The aim is a density of 4.83 g/cm³ (tolerance 0.01 g/cm³) for AlIn3As2P2 (Cm), to be reached by varying the biaxial strain in the (001) plane. Calculations use PBEsol in VASP 6.6.1. Calculations are available only at -2, -1, 0, +1 and +2 %.

A first calculation at 0 % returns 4.77 g/cm³.

The value obtained so far is too low. It is known that stretching a crystal usually lowers its density, so the search moves to −2 % and obtains 4.88 g/cm³.

A linear estimate from the last two points places the target near −1.1 %. We run the closest setting, −1 %, and obtain 4.83 g/cm³.

The search is complete after three runs, since this value matches the target within the tolerance.